**Which of the crystals that contain selenium had the volume per atom we wanted**

The question was which of 14 crystals that contain selenium had a volume per atom of 25.83 Å³, within 0.50 Å³. We calculated the volume per atom one candidate at a time, with PET-MAD-S 1.6+D3(BJ) in UPET. What we knew going in was the mean atomic mass of each candidate, shown below.

<table>
<tr><th>candidate</th><th>structure</th><th>mean atomic mass (u)</th></tr>
<tr><td>ScAlGa2Se6</td><td>R3</td><td>69</td></tr>
<tr><td>Zn2Cd2TeSe2S</td><td>P3</td><td>84</td></tr>
<tr><td>SnSe2</td><td>P6_3mc</td><td>92</td></tr>
<tr><td>GeSnSe2S2</td><td>P3m1</td><td>69</td></tr>
<tr><td>AlCuSeS</td><td>P-4</td><td>50</td></tr>
<tr><td>AlGa2In9Te3Se9</td><td>P31m</td><td>96</td></tr>
<tr><td>Zn3SeS2</td><td>R3</td><td>57</td></tr>
<tr><td>ZnBe3Cd2Te3Se3</td><td>P31m</td><td>78</td></tr>
<tr><td>ZnGePbSe4</td><td>I-4</td><td>94</td></tr>
<tr><td>Bi2SbAsTe5Se</td><td>Pm</td><td>133</td></tr>
<tr><td>In2HgSe4</td><td>I-4</td><td>107</td></tr>
<tr><td>Cd6Te4SeS</td><td>C222</td><td>108</td></tr>
<tr><td>TiSn3Se4S4</td><td>P3m1</td><td>71</td></tr>
<tr><td>Sb2Te2Se</td><td>C2/m</td><td>116</td></tr>
</table>

For crystals that contain selenium, earlier results suggested that when the mean atomic mass was higher, the volume per atom was mostly larger too. That steered the choice.

Our first calculation was for TiSn3Se4S4 and gave a volume per atom of 23.49 Å³. That was too low, so the next crystal had a higher mean atomic mass. It was Zn2Cd2TeSe2S, with 84 u, and it gave 25.73 Å³. So this was the crystal we had been looking for.